In this example, the question is which of 11 films that contain iron has a density of states near the Fermi level of 0.8 states/eV per atom, within 0.1 states/eV per atom. We calculate the density of states near the Fermi level for one candidate at a time, using LDA in VASP 6.6.1. Before we start, let's look at the mean nearest-neighbour distance of each candidate, as found in earlier calculations.

| candidate | crystal structure | film | mean nearest-neighbour distance (Å) |
|---|---|---|---|
| Fe3NiB2(110) | Fmm2 | 5.3 Å | 2.021 |
| Cr3Fe2(100) | C2/m | 17.1 Å | 2.293 |
| FeCo(110) | CsCl type | 11.7 Å | 2.362 |
| Fe2B(101) | I4/mcm | 7.9 Å | 2.045 |
| TiFe2Co3(110) | – | 12 Å, Ti at the surface | 2.368 |
| FeNi3(111) | Cu3Au type | 6.0 Å | 2.411 |
| Fe2Co3Pt(110) | – | 12 Å, Pt at the surface | 2.365 |
| Fe3Ge(0001) | P6_3/mmc | 6.1 Å | 2.437 |
| FeCoNi(010) | Imm2 | 7.0 Å | 2.393 |
| Fe2CoNi2Rh(100) | – | 12 Å, Rh at the surface | 2.401 |
| FeNi(0001) | – | 8 Å, Fe at the surface | 2.412 |

Since earlier results for films that contain iron show that a larger mean nearest-neighbour distance mostly comes with a higher density of states near the Fermi level, the mean nearest-neighbour distance gives us a hint about where to look. As a first try, Fe2B(101) gives 1.0 states/eV per atom. That is too high, so next is a crystal with a smaller mean nearest-neighbour distance: Fe3NiB2(110), at 2.021 Å. It gives 0.9 states/eV per atom. This crystal matches the target, which ends the search after two runs.